Problem: find a crystal among 11 crystals that contain zinc with a density of 4.9 g/cm³, within 0.1 g/cm³. Method: calculate the density with PET-OMAD-S+D3(BJ) in UPET, candidate by candidate.

For all candidates, the mean atomic mass is known in advance:

```
candidate,mean atomic mass (u)
MgZn4S5 (R3m),44.61
ZnCd2Te3 (I-4m2),112.17
Zn4CdTe2Se3 (R3m),86.60
Zn2SiGeP4 (I-4),44.42
ZnHgS2 (P3m1),82.52
Zn2Cu4SiGeSe8 (Amm2),69.84
ZnCdC2O6 (R-3),29.78
Zn5Te2Se2S (Imm2),77.21
Mg3ZnO4 (P4/mmm),25.29
ZnSe (NiAs type),72.18
ZnBeO2 (P3m1),26.60
```

In crystals that contain zinc, as earlier results show, the density is mostly higher where the mean atomic mass is higher. This points to which candidate to take. First, Zn4CdTe2Se3 is calculated. The result is 5.8 g/cm³. The value exceeds the target, which points to a crystal with a lower mean atomic mass. ZnSe has 72.18 u, and its calculation gives 6.7 g/cm³. Contrary to expectation, the result for ZnSe lies further from the target. The mean atomic mass is only a rough guide, and we continue. To bring the value down, we pick a crystal whose mean atomic mass is lower: Mg3ZnO4, at 25.29 u. The result is 4.5 g/cm³. From a straight line through the two latest results, we expect the target near a mean atomic mass of 33.82 u. The nearest remaining candidate is ZnCdC2O6, with 29.78 u, which gives 4.9 g/cm³. This crystal meets the target of 4.9 g/cm³ within the tolerance, so it is the one we wanted.